We now ask at which biaxial strain in the (0001) plane the strain normal to the plane of GeTe (R3m) reaches -1.39 %, to within 0.30 %, and we answer this with calculations using r2SCAN in VASP. In answering this, we are restricted to the settings at which a run can be made, namely -2.4, -1.2, +1.2 and +2.4 %.

The first run, at -1.2 %, gives 1.48 %. So far the result is too high. Physics tells us that a crystal that is stretched in a plane usually gets thinner across it, and following that hint we move to +1.2 %, where the value comes out at -1.22 %. This meets the target of -1.39 % within the tolerance, which brings the search to an end.